**Screening crystals that contain iron for a target longitudinal speed of sound**

Using SevenNet-0 in SevenNet, we calculate the longitudinal speed of sound of 9 crystals that contain iron one by one until one reaches 4.17 km/s within 0.04 km/s. We start from the mean atomic mass, which the table gives for each candidate.

| candidate | structure | mean atomic mass (u) |
|---|---|---|
| Fe6Co2Ni3Pt | Pm | 69 |
| FeCo3 | P2/m | 58 |
| FeCoNi2 | Pmm2 | 58 |
| YFeNi2Pt2 | Amm2 | 109 |
| Sc2FeBiO6 | R3 | 45 |
| GdY2Fe9 | R3m | 70 |
| MnFeNi9Pt | Amm2 | 70 |
| FeHgPt2 | P4/mmm | 162 |
| Fe2CoPt | Pmmm | 91 |

Earlier results for crystals that contain iron show that those with a higher mean atomic mass mostly have a lower longitudinal speed of sound. This guides the choice of candidates.

1. The first candidate is MnFeNi9Pt, and its longitudinal speed of sound comes out as 5.20 km/s.
2. The result exceeds the target. We therefore pick Fe2CoPt, whose mean atomic mass is higher at 91 u, and obtain 4.18 km/s.

This crystal is the one the search looks for, so it ends here.